### Share of N replaced by P as a handle on the volume per atom of MgZnSi2N4 (P2_1)

Here's the question: at which share of N replaced by P does the volume per atom of MgZnSi2N4 (P2_1) reach 13.53 Å³, to within 0.50 Å³? We answer it with SevenNet-l3i5 calculations in SevenNet 0.13.0. The runs available to us cover 0, 37.5, 62.5, 75 and 100 %, and nothing in between.

Starting with 62.5 %, the result is 16.25 Å³. The result is too high. To find out which way to go, we need a second point, taken at 37.5 %, and it comes out at 13.85 Å³. Close enough to 13.53 Å³, and the search ends after two runs.